This section finds the share of Te replaced by Se giving MoTe2 (P6_3/mmc) a lattice parameter c of 14.1791 Å, within 0.0040 Å, using r2SCAN+rVV10 calculations in the unnamed plane-wave code. The data set contains runs at 0, 2.78, 6.25 and 25 % and at no other settings.

A first calculation at 25 % gives 13.9049 Å. Result of the first run, at an extreme setting: too low. Settings on one side are therefore excluded, and 2.78 % is run next. It gives 14.1707 Å. Continuing in the same direction, the run at 0 % gives 14.1814 Å. This is within the tolerance, and the search ends.